**Which of the crystals of three elements has the required effective hole mass?**

Here we search 15 crystals of three elements for an effective hole mass of 2.784 mₑ, allowing 0.100 mₑ either way. Every calculation is an RPBE run in GPAW 26.7.0, made for one candidate before moving on. All geometries were taken from earlier relaxations with PBEsol. Earlier calculations have provided the band gap for every candidate. These are collected in the following table.

```
candidate,band gap (eV)
ZnCo5O8 (F-43m),0.36
Zn3Te2Se (P3m1),0.85
ZnBe3O4 (Amm2),3.73
Li7VO6 (R3),1.87
ScGaO3 (P6_3/mmc),3.00
ScGaAs2 (P3m1),0.91
In2SeS (Pmn2_1),0.65
Rb4HCl3 (Imma),3.80
SiGeO4 (P-42_1m),3.07
TiGeO4 (P-42_1m),1.61
B2PN (P3m1),0.31
ScGaSb2 (P3m1),0.53
HfTeO4 (Cmmm),1.37
TiSn3O6 (P4/mmm),1.32
MgCd4O5 (I-4),0.41
```

Earlier results for crystals of three elements show that those with a larger band gap mostly have a larger effective hole mass. We use this to guide the choice.

The search opens with B2PN, which gives 0.315 mₑ. The result is below the target. The next candidate should have a larger band gap, and ZnBe3O4, at 3.73 eV, gives 1.353 mₑ. Too low, so a larger band gap is wanted. We take Rb4HCl3 (3.80 eV), which yields 2.794 mₑ. This is the crystal that meets the target of 2.784 mₑ, and we stop after three runs.